To find out at which pressure the mean nearest-neighbour distance of HgPbSe2 (R-3m) equals 2.8807 Å to within 0.0050 Å, a series of PBE calculations was run in CP2K 2026.2. Only the settings 0, 1.5, 3 and 6 GPa were available for the runs.

The first run, at 0 GPa, gives 2.9731 Å. Physics gives a clear hint here: pressure usually brings the atoms closer together. With the value too high, the next setting to try was 3 GPa, and it produced 2.9217 Å. A straight line through the last two runs reaches the target at about 5.4 GPa, so the next run was made at the nearest available setting, 6 GPa, which gives 2.8810 Å. This value is sufficiently close to the target, and so no further runs were needed.